**Searching among crystals of three elements for a prescribed minimum optical phonon frequency**

This section follows a search among 10 crystals of three elements for a minimum optical phonon frequency of 48 cm⁻¹, within 6 cm⁻¹, in which the candidates are calculated one at a time with PBEsol in Quantum ESPRESSO. As a starting point, the following table lists the bulk modulus for each candidate, as known from earlier calculations.

<table>
<tr><th>candidate</th><th>structure</th><th>bulk modulus (GPa)</th></tr>
<tr><td>Ga3AlN4</td><td>P-43m</td><td>191.27</td></tr>
<tr><td>TiVAs</td><td>P4/nmm</td><td>132.31</td></tr>
<tr><td>Cs2ClF</td><td>R-3m</td><td>18.93</td></tr>
<tr><td>MgSc2O4</td><td>R3m</td><td>150.64</td></tr>
<tr><td>GaIn3N4</td><td>P-43m</td><td>143.17</td></tr>
<tr><td>ZrAlAu</td><td>half-Heusler</td><td>128.47</td></tr>
<tr><td>AlIn2N3</td><td>P-3m1</td><td>201.71</td></tr>
<tr><td>Al5InP6</td><td>P3m1</td><td>82.50</td></tr>
<tr><td>MgSiAs2</td><td>Pna2_1</td><td>62.09</td></tr>
<tr><td>HgCdSe2</td><td>P-4m2</td><td>51.80</td></tr>
</table>

In earlier results for crystals of three elements, the bulk modulus and the minimum optical phonon frequency have mostly risen together, so that a higher bulk modulus points to a higher minimum optical phonon frequency. This serves as a guide for the search.

The search starts with ZrAlAu, and the result is 195 cm⁻¹. The value is above the target, and the next candidate is therefore Cs2ClF, whose bulk modulus of 18.93 GPa is lower. Its result is 47 cm⁻¹. This is the crystal that was sought, and the search ends here.